Determination of the share of Sb replaced by Bi at which Ge2Sb2Te5 (Cm) attains a prescribed density

The share of Sb replaced by Bi at which the density of Ge2Sb2Te5 (Cm) attains 5.83 g/cm³, to within 0.04 g/cm³, is to be determined. For this purpose, calculations are carried out with MACE-MPA-0 using MACE. The settings open to calculation are restricted to 0, 25, 50, 75 and 100 %.

A value of 6.03 g/cm³ results from the first run, at 25 %.

Because the value is too high and the direction of the required change is not yet known, a second calculation is performed at 0 %. The result is 5.83 g/cm³. This is within the tolerance, and the search ends.